There are 12 crystals that contain cadmium to choose from. We want a bulk modulus of 96 GPa, with a tolerance of 4 GPa. Quantum ESPRESSO computes one candidate at a time with PBEsol.

Earlier calculations give the mean nearest-neighbour distance of each candidate. The table lists these values.

| candidate | structure | mean nearest-neighbour distance (Å) |
|---|---|---|
| ScCd | CsCl type | 3.0191 |
| Ca3CdHg2 | P-3m1 | 3.2010 |
| Sc2CdO4 | spinel | 2.1194 |
| Mg2ZnCdO4 | P4/mmm | 2.2002 |
| Cd2HgS3 | P3m1 | 2.5305 |
| MgCdO2 | Pmmn | 2.1474 |
| ZrCdO3 | cubic perovskite | 2.2145 |
| InCdSbS | R3m | 2.6081 |
| MgSc6CdC2 | Fm-3m | 2.4582 |
| Cd2GeO4 | I-42d | 1.8973 |
| LiCdN | half-Heusler | 2.2984 |
| MgZnCdO3 | Imm2 | 2.0135 |

For crystals that contain cadmium, mean nearest-neighbour distances and bulk moduli mostly move in opposite directions in earlier results. So a larger mean nearest-neighbour distance points to a lower bulk modulus. The choice follows this rule.

1. ZrCdO3 is calculated first. Its bulk modulus is 169 GPa.
2. The result lies above the target. So we move to a larger mean nearest-neighbour distance. ScCd, with 3.0191 Å, gives 78 GPa.
3. Too low. The next candidate needs a smaller mean nearest-neighbour distance. We take InCdSbS, at 2.6081 Å. The result is 48 GPa.
4. InCdSbS breaks the rule of thumb. Its result moved away from the target. The mean nearest-neighbour distance does not settle the matter alone. We keep searching. Since the value is below the target, the next choice is LiCdN, whose mean nearest-neighbour distance is smaller at 2.2984 Å. The result is 98 GPa.

This matches the target of 96 GPa. The crystal sought is found after four runs.